How to set the thickness of a film with (010) faces so that TiWSi4 (Amm2) reaches a chosen surface energy

To find the thickness of a film with (010) faces that brings the surface energy of TiWSi4 (Amm2) to 2.129 J/m² (within 0.007 J/m²), I ran a series of PBEsol calculations with Quantum ESPRESSO. Only the following settings are available for the runs: 5, 6.7, 8.4 and 10 Å.

The run at 8.4 Å is the starting point, and it yields 2.026 J/m².

Too low, but a single run doesn't show the trend. A second run at 6.7 Å gives 2.037 J/m².

That step went the right way but not far enough, so the next run is further on, at 5 Å. It gives 2.133 J/m².

That meets the target within the tolerance, and the search ends here.

To keep things easy to follow, all runs are collected below in the order they were done.

```
thickness (Å),surface energy (J/m²)
8.4,2.026
6.7,2.037
5,2.133
```